### Tuning the volume per atom of C (P6_3/mmc) by strain along [11-20] under uniaxial stress

At what strain along [11-20] under uniaxial stress would the volume per atom of C (P6_3/mmc) reach 8.35 Å³, within 0.02 Å³? Calculations with rev-vdW-DF2 in Quantum ESPRESSO 7.5 were used to find out. Only a fixed set of settings was available for the simulations: -4.5, -3, -1.5 and 0 %.

Starting at -3 %, the calculation returned 8.48 Å³.

With the current value too high, the search drew on a basic fact: stretching a crystal usually gives it more volume. Following it, the next run was made at -4.5 % and gave 8.36 Å³. That settled it. The result lay within the tolerance, and two runs had been enough.